HgTe (zinc blende): finding the thickness of a film with (110) faces that gives a target electron affinity

This section finds the thickness of a film with (110) faces that gives HgTe (zinc blende) an electron affinity of 4.281 eV, within 0.020 eV. All runs used PBE as implemented in Quantum ESPRESSO. Only 7.1, 9.4, 11.8 and 14.1 Å are available as settings for the runs.

The first run, at 14.1 Å, gives 4.663 eV.

Since the first run used an extreme setting and came out too high, the search could only continue in one direction. 11.8 Å was next and gave 4.580 eV.

The target was not yet reached, so we went on to 7.1 Å. It gives 4.270 eV.

The target was 4.281 eV, and this result is within the tolerance. The search ended after three runs.